The aim is the share of V replaced by Sn at which the density of VO2 (rutile) comes to 5.105 g/cm³, within 0.100 g/cm³. The runs use AM05 in SIESTA. Calculations are available only at 0, 25, 50, 75 and 100 %.

The first run, at 0 %, gives 4.766 g/cm³. An extreme setting was tried first and returned a value below the target. The search continues on the one side left, with 50 %, which gives 5.798 g/cm³. By a linear estimate the target lies at about 16 %. The run at 25 %, the nearest setting, gives 5.324 g/cm³. No available setting reaches 5.105 g/cm³ within tolerance. The target lies between the results for 0 % and 25 %, and 25 % is the closer, at 5.324 g/cm³. A linear estimate places the target at about 15 %.